At which biaxial strain in the (100) plane does the minimum direct gap of LaNbSi2O8 (I-4m2) reach 2.26 eV, within 0.02 eV? This is answered with PBEsol calculations in VASP 6.6.1. Only the following settings can be run: 0, +0.8, +1.6 and +2.4 %.

We start at 0 % and obtain 2.46 eV. First run: extreme setting, value too high. Only the settings on one side remain, so +0.8 % comes next. Result: 2.36 eV.

The linear estimate from the last two runs is about +1.60 %. The nearest setting that can be used is +1.6 %. It gives 2.26 eV. That is close enough to the target 2.26 eV, and the search ends after three runs.